Using VASP 6.6.1 with PBEsol, runs at several values of the biaxial strain in the (001) plane are made until the strain normal to the plane of Mn3Al (I4/mmm) is within 0.3 % of -1.9 %. Runs are available only at the following settings: -2, -1, +1 and +2 %.

A first run at -2 % yields 3.3 %.

The value so far is too high. Since a crystal that is stretched in a plane usually gets thinner across it, the next setting to try is -1 %, and it gives 1.7 %.

The last two runs, joined by a straight line, give an estimate of about +1.2 %. The next run therefore goes to +1 %, the nearest available setting, giving -1.7 %.

This result is close enough to the target of -1.9 %, and the search stops after three runs.